Find the pressure that brings the lattice parameter a of SbAs3 (Pm) to 4.091 Å within 0.007 Å. Calculations use PBEsol in the unnamed code. Only 0, 0.5, 1 and 2 GPa may be used as settings for the runs.

At 0 GPa the result is 4.157 Å.

The value so far is too high. Since pressure usually shortens the lattice parameters, the next setting to try is 1 GPa, which gives 4.114 Å.

A straight line through the two latest results meets the target near 1.53 GPa, so the next run is at 2 GPa: 4.078 Å.

No setting meets the tolerance. The neighbouring settings 1 GPa and 2 GPa give results either side of the target of 4.091 Å, but neither lies close enough. The nearer is 2 GPa, with 4.078 Å, and a straight line between the two results reaches 4.091 Å at about 1.64 GPa.